# Screening films with (010) faces that contain sulfur for a target ionisation energy

Among 8 films with (010) faces that contain sulfur, we look for one whose ionisation energy is 5.26 eV, give or take 0.04 eV, using PBEsol in CP2K to calculate one candidate after another. Each candidate's band gap has been calculated before. The values are as follows.

| candidate | crystal structure | film | band gap (eV) |
|---|---|---|---|
| PdSeS(010) | P2_12_12_1 | 5.8 Å | 0.72 |
| BaCaSn2S4(010) | – | 12 Å, Ca at the surface | 1.67 |
| Cs2HfS3(010) | P2_1/m | 7.7 Å | 2.65 |
| BaSrSn2S4(010) | – | 12 Å, Sr at the surface | 1.61 |
| Pt2Se3S(010) | Cm | 3.7 Å | 0.74 |
| Zn5TeSe2S2(010) | Imm2 | 8.0 Å | 1.56 |
| BaSnS2(010) | – | 12 Å, Ba at the surface | 1.67 |
| BaSn2PbS4(010) | C2/m | 8.4 Å | 1.42 |

Within films with (010) faces that contain sulfur, earlier results link a larger band gap to a lower ionisation energy in most cases. That link steers the choice.

Calculated first, BaSn2PbS4(010) yields an ionisation energy of 4.02 eV. The value is below the target, so the next choice is PdSeS(010), with a smaller band gap of 0.72 eV, and it gives 5.25 eV. The value lies within the tolerance, which makes this crystal the answer to the search.